Search among crystals of three elements for a set minimum direct gap

Target: a minimum direct gap of 3.23 eV, within 0.10 eV, for one of 13 crystals of three elements. Calculations are done one at a time with MS2 in VASP. Geometries come from an earlier relaxation with PBEsol. Listed below is the mean atomic mass of every candidate, known in advance.

\begin{tabular}{lr}
\hline
candidate & mean atomic mass (u) \\
\hline
YVO4 (I4\_1/a) & 33.97 \\
TlTcO4 (I4\_1/a) & 60.90 \\
Cu4PbP10 (R3m) & 51.41 \\
Si4PbC5 (I-4) & 37.96 \\
Fe4Si3Ge (R3) & 47.53 \\
Ge2SiN4 (P2\_1/m) & 32.77 \\
MgSiN2 (R-3m) & 20.10 \\
TaNb3N4 (Pmm2) & 64.46 \\
Al2InN3 (Cm) & 35.13 \\
Si3SnO8 (C2) & 27.58 \\
ScInN2 (P3m1) & 46.95 \\
CaMoS4 (I4\_1/a) & 44.04 \\
Cr2MoSi6 (C222) & 40.94 \\
\hline
\end{tabular}

Among crystals of three elements, a higher mean atomic mass mostly goes with a smaller minimum direct gap, according to earlier results. The choice follows this.

For Si4PbC5, taken first, the minimum direct gap is 2.66 eV. The result lies below the target. The next candidate therefore has a lower mean atomic mass: Ge2SiN4, at 32.77 u, which gives 3.10 eV. The result is below target. Next comes Si3SnO8, whose mean atomic mass is lower at 27.58 u, and it gives 3.92 eV. Nothing found. The rule and the results so far put the wanted mean atomic mass between 27.58 u and 32.77 u. No candidate left untried lies in that window. Nearest was Ge2SiN4, at 3.10 eV.